Locating the pressure that yields the required static permittivity in V2O5 (Pmmn)

Runs with r2SCAN+D3(BJ)-ATM in the unnamed plane-wave code are used to determine the pressure at which V2O5 (Pmmn) has a static permittivity of 17.8, within 0.1. Results can only be obtained for 0, 0.5, 1 and 2 GPa.

The first run, at 0 GPa, gives 17.3.

With the first result too low at an end of the range, only one side of the settings was left to try. Setting 0.5 GPa came next and yielded 17.8. As this is within the tolerance around the target, the search ends.